### Finding the biaxial strain in the (001) plane that gives SiC (zinc blende) the wanted density

For SiC (zinc blende), we search for the biaxial strain in the (001) plane that gives a density of 3.37 g/cm³ within 0.01 g/cm³, calculating each setting with SCAN in VASP. Keep in mind that calculations are available only at -3, -2, -1 and 0 %, so the answer has to be one of these settings.

The first run, at 0 %, gives 3.23 g/cm³.

So far the result is too low. Recall that stretching a crystal usually lowers its density. Following that, we try −1 % next and obtain 3.28 g/cm³.

Drawing a straight line through the last two results, we expect the target at about −2.8 %. The nearest setting we can use is −3 %, and it gives 3.37 g/cm³.

This meets the target of 3.37 g/cm³ within the tolerance, so no further runs are needed.

The following table gathers every run from the steps above, in the order they were made.

| strain (%) | density (g/cm³) |
|---|---|
| 0 | 3.23 |
| −1 | 3.28 |
| −3 | 3.37 |